**Films that contain indium: finding a match for a target surface energy**

Here we have 11 films that contain indium, and we want the one whose surface energy is 1.15 J/m², within 0.02 J/m². We'll compute surface energy candidate by candidate with r2SCAN in VASP 6.6.1. Here is the mean nearest-neighbour distance of each candidate, from earlier calculations:

```
candidate           crystal structure    film  mean nearest-neighbour distance (Å)
Sc3In2N5(010)                    Immm   6.8 Å                                 2.24
In3Ag2(0001)                    P-3m1  11.7 Å                                 2.89
Al3GaIn2As3P3(010)                 Cm   6.1 Å                                 2.39
AlInAs2(10-10)                  P-3m1   6.7 Å                                 2.65
GaIn3Sb2As2(010)                   Cm   4.4 Å                                 2.57
Ga2InSbAs2(11-20)                P3m1   8.5 Å                                 2.52
GaIn2SbAs2(010)                  Imm2   6.4 Å                                 2.57
AlInSbP(11-20)                    R3m  10.8 Å                                 2.47
InCuTe2(110)                    I-42d   8.9 Å                                 2.60
InN(001)                    rock salt   7.0 Å                                 2.31
Ga2InSb3(010)                    Imm2  13.5 Å                                 2.68
```

For films that contain indium, a larger mean nearest-neighbour distance has mostly gone with a lower surface energy in earlier results, so that's a useful guide here. We begin with GaIn2SbAs2(010) and get a surface energy of 0.62 J/m². Too low. Next is Sc3In2N5(010), whose mean nearest-neighbour distance is smaller at 2.24 Å, and it gives 1.16 J/m². That's within the tolerance of the target, so we have found our crystal.